## Which of the crystals that contain selenium has the Debye temperature I want?

Among 11 crystals that contain selenium, I looked for a Debye temperature of 292 K to within 3 K, calculating one candidate at a time with PET-MAD-S 1.6 in UPET. Each candidate's mean atomic mass was available before the search:

```
candidate,structure,mean atomic mass (u)
Pd4Sb4TeSe3,R3,106.4
CaSnSe2,P4/mmm,79.2
Zn2CdTe2Se,P3m1,96.2
BaSeO3,P2_1/m,52.9
Hg3SnTe2Se2,Pmmm,141.7
LiAlCd2Se4,I-42m,71.8
Sc2Sb2Te5Se,Pm,105.0
HfTiSe4,Imma,90.4
Ba2CdSe2F2,P-4m2,83.3
MgPtSe2,C2/m,94.3
WSe3,P6/mmm,105.2
```

Earlier results for crystals that contain selenium show that those with a higher mean atomic mass mostly have a lower Debye temperature, and I used this to guide my choice.

First up is CaSnSe2, with a Debye temperature of 270 K. Since the value is too low, I chose LiAlCd2Se4, with a mean atomic mass of 71.8 u, which is lower. The result is 224 K. With LiAlCd2Se4, the value went the wrong way despite the rule of thumb. Clearly the mean atomic mass is not the whole story, and the search continues. Falling short of the target, I turned to a crystal with a lower mean atomic mass, BaSeO3 at 52.9 u. It gives 292 K. This is the crystal I was looking for, and the search ends after three runs.